Search over isotropic strain for a prescribed volume per atom of HgSe (zinc blende)

This search determines the isotropic strain that brings the volume per atom of HgSe (zinc blende) to 30.16 Å³, within 0.20 Å³. Calculations use PBE and are performed in the unnamed code. Runs are available only at the following settings: -3, -1, -0.5, 0, +0.5 and +1 %.

The first run is made at 0 % and gives 30.66 Å³. As a stretched lattice has more volume per atom, a value that is too high indicates on which side to continue. The next run uses -1 % and yields 29.75 Å³. From a linear estimate the target lies at about -0.55 %. At -0.5 %, the nearest available setting, the value is 30.21 Å³. The result agrees with the target of 30.16 Å³ within the tolerance. The search is complete after three runs.